Calculations in VASP with rev-vdW-DF2 are used here. They should find the biaxial strain in the (111) plane at which Si (diamond) reaches a volume per atom of 21.6 Å³, within 0.1 Å³. The choice of settings is fixed. Calculations can be done at 0, +1.5, +3 and +4.5 %, and at no other values.

First try: +3 %. This gives 21.3 Å³.

We know that stretching a crystal usually gives it more volume. The current value is too low. This points to +4.5 % as the next setting. The result is 21.8 Å³. No setting meets the tolerance. The target of 21.6 Å³ lies between the results for +3 % and +4.5 %, which are neighbours. Neither is close enough. The closest is +4.5 %, with 21.8 Å³. A straight line between the two results reaches the target at about +3.9 %.